We look for the biaxial strain in the (0001) plane at which TaNbW5Mo (R3m) has a volume per atom of 16.48 Å³, within 0.02 Å³. The runs use SevenNet-l3i5 in SevenNet 0.13.0. The calculations are restricted to the settings -1.6, -0.8, 0, +0.8 and +1.6 %.

Starting at +0.8 % gives 16.63 Å³. The last result is too high, and stretching a crystal usually gives it more volume. Accordingly, -0.8 % is tried next. It yields 16.42 Å³. The linear estimate from the last two runs is about -0.34 %. The next run is at the nearest setting, 0 %, and gives 16.52 Å³. The search ends without a match. The neighbouring settings -0.8 % and 0 % give results on either side of 16.48 Å³, and both lie outside the tolerance. The nearer of the two is 0 % (16.52 Å³). Linear interpolation places the target at about -0.32 %.

The following table gives all runs in chronological order.

```
strain (%),volume per atom (Å³)
0.8,16.63
-0.8,16.42
0,16.52
```